## Volume per atom of TiC (rock salt) as a function of pressure

This search varies the pressure for TiC (rock salt). The target is a volume per atom of 9.68 Å³, give or take 0.02 Å³. The calculations use PET-OMAD-S in UPET 0.3.1. Runs are possible only at 0, 3, 6 and 12 GPa.

The first run, at 0 GPa, gives 9.89 Å³. So far the result is too high. Since pressure lowers the volume per atom, the next run uses 3 GPa. The result is 9.79 Å³.

Drawing a straight line through the last two results gives about 6.3 GPa. The nearest setting we can use is 6 GPa. There the value is 9.69 Å³. This is close enough to the target of 9.68 Å³. The search is complete.